**Band gap of ScInN2 (P4/mmm) as a function of strain along [110] under uniaxial stress**

Problem: find the strain along [110] under uniaxial stress at which the band gap of ScInN2 (P4/mmm) reaches 0.687 eV within 0.010 eV. The band gap is calculated with G0W0@PBE in VASP. Structures: relaxed with PBE prior to these calculations. Only the settings 0, +1.2, +2.4 and +3.6 % can be computed.

Starting at 0 %, the result is 0.838 eV.

An extreme setting was used first and gave a value above the target. The search is thus confined to the settings on the opposite side, of which +2.4 % is taken next. It yields 0.688 eV.

The result lies within the tolerance, so the search ends here.